### Finding the biaxial strain in the (11-20) plane that gives Si2GeN4 (R3m) a chosen minimum direct gap

The biaxial strain in the (11-20) plane is adjusted until the minimum direct gap of Si2GeN4 (R3m) lies within 0.04 eV of 3.62 eV. Each run uses HSE06@PBE as implemented in GPAW 26.7.0. Each crystal structure had first been relaxed using LDA. Only the settings 0, +1.2, +2.4 and +3.6 % are accessible in the calculations.

The search begins at 0 %, which gives 4.04 eV. The first run was made at an extreme setting. Its result was too high. This left only the settings on one side as candidates. The next choice was +2.4 %, which gave 3.71 eV. A linear estimate puts the target at roughly +3.1 %. The nearest setting, +3.6 %, gives 3.49 eV. Between the neighbouring settings +2.4 % and +3.6 %, the result passes the target of 3.62 eV. Neither of the two results is close enough to count. The closest is the one for +2.4 %, at 3.71 eV. The target would be reached at about +2.9 % if the result varied linearly between them.